## A crystal with the wanted minimum direct gap among crystals of three elements

The aim is to find, among 12 crystals of three elements, one with a minimum direct gap of 1.9 eV, within 0.1 eV. We calculate the minimum direct gap for one candidate at a time with r2SCAN+D3(BJ) in VASP. All geometries were relaxed with PBE+D3(BJ) first, and the values here were calculated on those. Here is the mean atomic mass of every candidate, known beforehand:

| candidate | structure | mean atomic mass (u) |
|---|---|---|
| In2BrN | R3m | 80.9 |
| InB6N7 | Fmm2 | 19.8 |
| In2PBr | R3m | 85.1 |
| AlB3N4 | Imm2 | 14.4 |
| B6PN5 | Amm2 | 13.8 |
| Ge2CO2 | I-4m2 | 37.9 |
| SbSeI | Pnma | 109.2 |
| GaInS2 | P-6m2 | 62.2 |
| BiTeCl | P6_3mc | 124.0 |
| Mg2ZnCl6 | C2/m | 36.3 |
| Bi2TeSe2 | R-3m | 140.7 |
| Mg3ZnO4 | P4mm | 25.3 |

The choice is guided by earlier results for crystals of three elements, where the minimum direct gap is mostly smaller when the mean atomic mass is higher.

The search begins with Bi2TeSe2, at 0.8 eV.

The result is below the target, so the next candidate should have a lower mean atomic mass. SbSeI, with 109.2 u, comes out at 1.6 eV.

The last two results, joined by a straight line, point to a mean atomic mass near 97.4 u. Of the remaining crystals, In2PBr fits best (85.1 u). Its result is 1.5 eV.

Against the rule of thumb, In2PBr moved the result away from the target. The mean atomic mass clearly isn't the whole story, so the search goes on. Since that is too low, we pick In2BrN, whose mean atomic mass is lower at 80.9 u. Its result is 0.8 eV.

The rule of thumb fails for In2BrN, whose result is further from the target. So the mean atomic mass alone isn't enough, and the search continues. Since that is too low, we pick Ge2CO2, whose mean atomic mass is lower at 37.9 u. Its result is 1.9 eV.

This is the crystal the search was after, found after five runs.